We search 16 films with (110) faces for a maximum atomic spin moment of 2.05 μB, within 0.10 μB. Each candidate is calculated in turn with PBE in FLEUR. The density of states near the Fermi level of each candidate is known from earlier calculations. The values are listed below.

```
candidate       crystal structure                     film  DOS within 0.2 eV of the Fermi level (states/eV per atom)
MnZnNi2(110)                    –   8 Å, Mn at the surface                                                       0.59
Co(110)                       fcc                    7.5 Å                                                       1.12
CoPt(110)                  P4/mmm                    9.5 Å                                                       1.39
MnCoPd2(110)                 Pmmm                    6.7 Å                                                       0.99
Hf2Fe3Co5(110)                  –  10 Å, Hf at the surface                                                       0.64
FeCo(110)               CsCl type                   12.1 Å                                                       0.65
NiPt(110)                  P4/mmm                   11.5 Å                                                       1.52
Fe3Co(110)                  Fm-3m                    8.0 Å                                                       0.77
AlFe(110)               CsCl type                   10.2 Å                                                       1.01
MnGa(110)                  P4/mmm                    9.6 Å                                                       0.68
Ta2CoMo(110)              Heusler                    4.5 Å                                                       1.30
Mn2ZnAl(110)               P4/mmm                    7.7 Å                                                       0.87
Mn2NiAu(110)               P4/mmm                    6.3 Å                                                       0.65
FeNi2(110)                 I4/mmm                    3.6 Å                                                       1.15
FeRh(110)               CsCl type                   10.6 Å                                                       0.85
Fe2NiCu(110)               P4/mmm                    7.1 Å                                                       0.82
```

Among films with (110) faces, earlier results link a higher density of states near the Fermi level to a smaller maximum atomic spin moment in most cases. This guides the search. We start with FeCo(110). The calculated maximum atomic spin moment is 2.90 μB. The value exceeds the target. A higher density of states near the Fermi level is called for. Mn2ZnAl(110) has 0.87 states/eV per atom and gives 3.26 μB. The result for Mn2ZnAl(110) moved away from the target. This goes against the rule of thumb. So the density of states near the Fermi level is not all that counts. The search goes on. Since the result is too high, FeNi2(110) comes next. Its density of states near the Fermi level of 1.15 states/eV per atom is higher. The calculation gives 3.00 μB. The result is too high. We turn to a higher density of states near the Fermi level and choose CoPt(110) (1.39 states/eV per atom). It yields 2.09 μB. This crystal meets the target of 2.05 μB. No more candidates need testing.